Among 8 films with (11-20) faces I want to find one with an electron affinity of 3.25 eV, within 0.07 eV. The electron affinity is computed with PBE in VASP 6.6.1 for one candidate after another.

Earlier calculations give me the band gap for each candidate, as follows.

```
candidate         crystal structure                    film  band gap (eV)
Al2CuAgO4(11-20)              P-6m2                   7.3 Å            1.0
Li3P(11-20)                P6_3/mmc                  10.6 Å            1.0
GaAuAsP(11-20)                  R3m                   5.8 Å            0.3
MgCdTe2(11-20)                  R3m                   7.0 Å            1.8
Si3Sn(11-20)                   P3m1         8.1 Å, H-capped            1.5
Al4SbAs2P(11-20)               P3m1                   6.1 Å            0.7
RbScO2(11-20)              P6_3/mmc                   8.2 Å            1.9
SrPbCl4(11-20)                    –  8 Å, Pb at the surface            3.5
```

Within films with (11-20) faces, earlier results point to a trend: the band gap and the electron affinity mostly move in opposite directions. I choose the next candidate with this in mind.

I start with GaAuAsP(11-20), whose electron affinity comes out at 4.72 eV.

That is too high, so I turn to a crystal with a larger band gap: Si3Sn(11-20), at 1.5 eV. It gives 3.27 eV.

That is within the tolerance, so this is the crystal I was looking for.